### Selection of a crystal by maximum atomic spin moment from films with (111) faces

Calculations with LDA (VWN) in FLEUR MaX-R8.1 were made for one candidate after another, to find among 10 films with (111) faces one with a maximum atomic spin moment of 1.778 μB within 0.050 μB. The geometries used here came from an earlier relaxation with PBE. The density of states near the Fermi level of each candidate was known from earlier calculations and is listed in the table below.

```
candidate       crystal structure                     film  DOS within 0.2 eV of the Fermi level (states/eV per atom)
VPt3(111)              Cu3Au type                    6.8 Å                                                        1.3
FePd3(111)             Cu3Au type                    4.5 Å                                                        1.1
VAg3(111)              Cu3Au type                    9.5 Å                                                        1.0
FeNi3(111)                      –  10 Å, Ni at the surface                                                        0.9
Co5Ni2(111)                     –  14 Å, Ni at the surface                                                        1.3
Co5Rh2(111)                     –  14 Å, Rh at the surface                                                        1.4
CoPd3(111)             Cu3Au type                    4.5 Å                                                        1.6
Fe5Ni9Pd6(111)                  –  10 Å, Pd at the surface                                                        0.9
Co(111)                         –  14 Å, Co at the surface                                                        1.2
Fe5Ni9Pt6(111)                  –  10 Å, Pt at the surface                                                        0.9
```

The choice of candidates followed earlier results for films with (111) faces, in which a higher density of states near the Fermi level mostly came with a smaller maximum atomic spin moment.

First, Fe5Ni9Pd6(111) was calculated, giving 2.957 μB.

Since the value was above the target, the search moved to a higher density of states near the Fermi level with Co5Ni2(111), at 1.3 states/eV per atom, which gave 1.715 μB.

The result fell short of the target, and Co(111), whose density of states near the Fermi level was 1.2 states/eV per atom, was chosen for its lower density of states near the Fermi level. It gave 1.746 μB.

The result matched the target of 1.778 μB within the tolerance, so this crystal was the one sought.